### Finding the pressure at which NiAs (NiAs type) reaches a chosen volume per atom

Here the aim is to adjust the pressure until the volume per atom of NiAs (NiAs type) comes within 0.06 Å³ of 13.18 Å³. Each run is a calculation with PET-MAD-S 1.6 in UPET. In the present case, a calculation can be run at 0, 5, 10 and 15 GPa only.

The first run, at 5 GPa, gives 13.56 Å³. The value so far is too high. We know that pressure lowers the volume per atom, so the next setting to try is 15 GPa. It gives 12.84 Å³. If we draw a straight line through the last two runs, it meets the target at roughly 10.3 GPa. We therefore take the nearest available setting, 10 GPa, and obtain 13.17 Å³. At 10 GPa we obtain 13.17 Å³, which is within the tolerance. The search is complete after three runs.